At which biaxial strain in the (001) plane does the density of Sr2MoO4 (I4/mmm) reach 5.89 g/cm³, within 0.02 g/cm³? Calculations with PBEsol in VASP 6.6.1 are used to answer this question. Within this study, a crystal can be computed at -3, -1.5, 0, +1.5 and +3 % only.

An initial run is made at +3 %, and it gives 5.56 g/cm³. It is well established that stretching a crystal usually lowers its density. As the current result was too low, the setting 0 % was the sensible next choice, and it returned 5.76 g/cm³. A straight line through the previous two results meets the target at approximately −1.9 %. Running at the nearest available setting, −1.5 %, gives 5.88 g/cm³. The value is acceptably close to 5.89 g/cm³, and no further runs are required.